Which of 10 crystals of space group P3m1 has a Debye temperature of 514 K, within 20 K? The Debye temperature is calculated for one candidate at a time with PET-MAD-S 1.6 in UPET 0.3.1.

The mean atomic mass of each candidate is already known:

```
candidate  mean atomic mass (u)
ZrHfNbN3                   67.4
CdHgS2                     94.3
CdHgTeS                   118.2
CsRbSnF6                   50.1
Si3C                       24.1
Al2BiAs                    84.5
HfTaNb2N4                  75.2
ZnCdSe2                    83.9
CuAuPdSn2                 120.9
TaNbC2                     74.5
```

Candidates are selected according to a trend among crystals of space group P3m1: earlier results show that a higher mean atomic mass mostly goes with a lower Debye temperature.

CdHgTeS is taken first and gives 152 K.

Too low, so the search turns to a lower mean atomic mass, choosing ZrHfNbN3 (67.4 u), which gives 501 K.

This crystal is therefore the one sought, and the search ends.